Adjusting the biaxial strain in the (001) plane to set the density of states near the Fermi level of NdS (rock salt)

In this section, the biaxial strain in the (001) plane was sought at which the density of states near the Fermi level of NdS (rock salt) reached 7.291 states/eV per atom to within 0.020 states/eV per atom. The runs were made with PBEsol in FLEUR. Relaxation of the crystal structures had been carried out earlier, with PBE. No settings other than -2, -1, 0, +1 and +2 % could be used for the runs.

At 0 %, the first calculation yielded 7.204 states/eV per atom. As the result lay below the target and the direction was not yet known, a second run was made at -1 %. This gave 7.116 states/eV per atom. By a linear estimate through the last two points, the target lay at about +1.0 %. At +1 %, the nearest setting that could be used, the result was 7.284 states/eV per atom. The result was therefore close enough to the target of 7.291 states/eV per atom, and no further runs were made.